In this search, the setting that changes is the share of Br replaced by Cl, and the goal is a formation energy of -0.7723 eV/atom for BiSBr (Pnma), within 0.0030 eV/atom. All runs use PBE+D3(BJ) in VASP. It helps to keep in mind that the calculations cover just 0, 25, 50, 75 and 100 %, and nothing beyond these settings.

A first calculation at 50 % yields -0.7587 eV/atom.

Since the result lies above the target and one run says nothing about the trend, a second run follows at 0 %. The result is -0.7348 eV/atom.

Drawing a straight line through the two most recent results points to about 78 %. We take the closest setting, 75 %, and get -0.7717 eV/atom.

This result is within the tolerance, which brings the search to an end.